Which pressure brings the volume per atom of GaInHgSe4 (Aem2) to 25.493 Å³, within 0.100 Å³? Calculations with PBEsol, carried out in VASP, settle this. Calculations can be run only at the settings 0, 0.5, 1 and 2 GPa.

At 2 GPa, the calculation yields 25.207 Å³. The current value is too low. Since pressure lowers the volume per atom, the setting should move accordingly. The next run uses 1 GPa. Its value is 25.800 Å³. No available setting meets the target of 25.493 Å³. The two neighbouring settings 1 GPa and 2 GPa give results on either side of it. Both miss the tolerance. The nearest result is that of 2 GPa, which gives 25.207 Å³. Linear interpolation places the target at about 1.52 GPa.